## Finding a crystal of a chosen volume per atom among crystals that contain strontium

Sought: which of 14 crystals that contain strontium has a volume per atom of 15.36 Å³, within 1.00 Å³. The volume per atom is calculated with PBEsol+D3(BJ) in GPAW, one candidate at a time.

For guidance, the already known mean atomic mass of every candidate is tabulated below.

```
candidate          mean atomic mass (u)
SrTe (rock salt)                  107.6
SrCuO2 (P4/mmm)                    45.8
SrZn5 (P6/mmm)                     69.1
SrPbAsI (Pmm2)                    124.2
SrCaAsCl (Pmmm)                    59.5
SrGa2 (P6/mmm)                     75.7
SrPbAsBr (Pmm2)                   112.4
SrLiO2 (P4/mmm)                    31.6
SrS (rock salt)                    59.8
SrAgO2 (P4/mmm)                    56.9
SrN2 (I4/mmm)                      38.5
SrF2 (fluorite)                    41.9
SrHg (CsCl type)                  144.1
SrAl2GaSi (P-3m1)                  47.9
```

Among crystals that contain strontium, a higher mean atomic mass has mostly gone with a larger volume per atom in earlier results. The choice is guided by this.

First candidate: SrHg. Result: 28.62 Å³. The result is too high, so a crystal with a lower mean atomic mass is taken next: SrTe, with 107.6 u. It gives 34.46 Å³. For SrTe, the result went the wrong way, contrary to expectation from the mean atomic mass. Other factors evidently play a part. The search is continued. Since the last value exceeds the target, a candidate with a lower mean atomic mass is chosen. SrF2 (41.9 u) gives 15.64 Å³. With this, a crystal matching the target of 15.36 Å³ is identified. The search ends here.